Setting the isotropic strain to obtain a target volume per atom for BN (zinc blende)

Using the unnamed code and PBE, we look for the isotropic strain at which the calculated volume per atom of BN (zinc blende) equals 5.80 Å³, allowing a deviation of 0.03 Å³. You are limited to the settings -2, -1, -0.5, 0, +0.5, +1, +1.5, +2, +2.5 and +3 %, and no runs can be made at values in between.

Our first run is at -2 %, and it comes out at 5.60 Å³.

Our current result is too low, and we know that a stretched lattice has more volume per atom. This tells us which side of the range to search, and the next run, with 0 %, gives 5.95 Å³.

Fitting a straight line through the last two runs, we expect the target at about -0.86 %, so the next run is at -1 %, the nearest possible setting. It gives 5.78 Å³.

This lies within the tolerance of the target, so the search ends here.